### Finding the strain along [111] under uniaxial stress that gives ZnTe (zinc blende) the wanted volume per atom

At what strain along [111] under uniaxial stress does the volume per atom of ZnTe (zinc blende) come to 29.44 Å³, within 0.03 Å³? This is settled by calculations with GPAW using PBE. Calculations are available only at 0, +1, +2 and +3 %, so the answer has to be drawn from these settings.

At 0 %, the initial calculation yields 29.26 Å³.

The result so far was too low, and since stretching a crystal usually gives it more volume, the next run used +2 %, which gave 29.60 Å³.

On a linear estimate the target lies at about +1.1 %, and at +1 %, the nearest setting available, one obtains 29.43 Å³.

Since this meets the target of 29.44 Å³ within the tolerance, the search ended here, having required three runs in all.